From 9 crystals of two elements, a crystal is to be identified whose minimum direct gap is 4.72 eV, within 0.10 eV. The minimum direct gap is obtained one candidate at a time from PBE calculations in GPAW 26.7.0. All calculations use crystal structures that had previously been relaxed with r2SCAN.

The mean atomic mass is known for every candidate and is given in the following table.

```json
[
  {"candidate": "Nb2O5", "structure": "Pmmn", "mean atomic mass (u)": 37.97},
  {"candidate": "InBr", "structure": "Cmcm", "mean atomic mass (u)": 97.36},
  {"candidate": "Ta2O5", "structure": "Pmm2", "mean atomic mass (u)": 63.13},
  {"candidate": "BN", "structure": "zinc blende", "mean atomic mass (u)": 12.41},
  {"candidate": "Bi2O3", "structure": "P-42_1c", "mean atomic mass (u)": 93.19},
  {"candidate": "SiGe5", "structure": "I-4m2", "mean atomic mass (u)": 65.21},
  {"candidate": "TlCl", "structure": "CsCl type", "mean atomic mass (u)": 119.91},
  {"candidate": "NaH", "structure": "rock salt", "mean atomic mass (u)": 12.00},
  {"candidate": "TiO2", "structure": "fluorite", "mean atomic mass (u)": 26.62}
]
```

Among crystals of two elements, the minimum direct gap has in earlier results mostly fallen as the mean atomic mass rises, and the search is guided accordingly. The first candidate is Nb2O5, whose minimum direct gap comes out as 2.98 eV. Since the value is too low, a candidate with a lower mean atomic mass is chosen, namely NaH (12.00 u). The calculation gives 4.79 eV. The search is thus complete: this crystal meets the requirement within the tolerance.